We seek the strain along [001] under uniaxial stress at which the volume per atom of In2BSb3 (Imm2) comes to 28.803 Å³, within 0.020 Å³. Each run is a calculation with r2SCAN in VASP 6.6.1. The available runs are limited to -2.4, -1.2, 0, +1.2 and +2.4 %.

The first run, at 0 %, gives 28.686 Å³. The current value is too low. Since stretching a crystal usually gives it more volume, the setting should move accordingly. The next run uses +1.2 %. Its value is 28.811 Å³. This meets the target of 28.803 Å³ within the tolerance. The search stops after two runs. Interpolation puts the setting for exactly 28.803 Å³ at about +1.12 %.